**Finding the biaxial strain in the (001) plane that gives KNaMgF4 (I4mm) a target density**

At which biaxial strain in the (001) plane does the density of KNaMgF4 (I4mm) come to 2.813 g/cm³, within 0.007 g/cm³? We answer this with calculations using SevenNet-l3i5 in SevenNet 0.13.0. Runs are possible only at -3.6, -2.4, -1.2 and 0 %, and the search therefore stays within this set.

Starting at -1.2 %, we find 2.724 g/cm³.

So far the value is too low. We know that stretching a crystal usually lowers its density. The next run therefore uses -3.6 % and returns 2.813 g/cm³.

This is close enough to the target of 2.813 g/cm³, and the protocol ends after two runs.